## Crystals of four elements: search for a prescribed effective hole mass

This section describes a search among 9 crystals of four elements for one whose effective hole mass equals 0.27 mₑ, within 0.03 mₑ. Each candidate is calculated individually with PBEsol in VASP 6.6.1. For all candidates, the minimum direct gap has already been calculated. The values are collected below.

| candidate | structure | minimum direct gap (eV) |
|---|---|---|
| Tl2SnPbI6 | P4/mmm | 0.4 |
| SrAl2SnO6 | I-42m | 0.9 |
| RbNaLi2O2 | Pmn2_1 | 1.6 |
| ZnGa2GeO6 | I4/m | 0.5 |
| YSc3In2N6 | C2/m | 0.7 |
| Zn4PbTe4Se | R3m | 0.6 |
| TiZnCu2S4 | Pmn2_1 | 0.9 |
| TaBi2SbO8 | P2/c | 2.6 |
| NaCuH2Se2 | C2 | 2.1 |

In earlier results for crystals of four elements, those with a larger minimum direct gap have mostly shown a larger effective hole mass. The search makes use of this relation when selecting candidates. Starting with NaCuH2Se2, the result obtained is 1.14 mₑ. This is too high, so a crystal with a smaller minimum direct gap is chosen next: TiZnCu2S4, with a minimum direct gap of 0.9 eV. It gives 0.86 mₑ. The target has been exceeded, which calls for a smaller minimum direct gap. The next candidate is Tl2SnPbI6, with 0.4 eV, and the result is 0.04 mₑ. Fitting a straight line to the last two points gives a minimum direct gap of roughly 0.5 eV for the target. Among the candidates left, ZnGa2GeO6, with 0.5 eV, is closest. Its result is 0.83 mₑ. The search ends without a match. Based on the results so far and the rule that guided the search, the wanted crystal should have a minimum direct gap between 0.4 eV and 0.5 eV, but none of the remaining candidates falls in that interval. After four runs, the closest result was that of Tl2SnPbI6, at 0.04 mₑ.